I sought the biaxial strain in the (100) plane at which the mean nearest-neighbour distance of AlGa4InAs2P4 (Cm) reaches 2.405 Å within 0.002 Å, using GFN1-xTB calculations in tblite. Calculations can be carried out only at the following settings: -2, -1, 0, +1 and +2 %.

The initial calculation at 0 % resulted in 2.416 Å.
Given that stretching a crystal usually moves its atoms apart, and that the value so far was too high, the appropriate next setting was −2 %. At this setting I found 2.392 Å.
A straight line through the last two runs reaches the target at about −0.9 %. The nearest available setting is −1 %, which gave 2.404 Å.
This lies within the tolerance around the target of 2.405 Å, so I ended the search after three runs.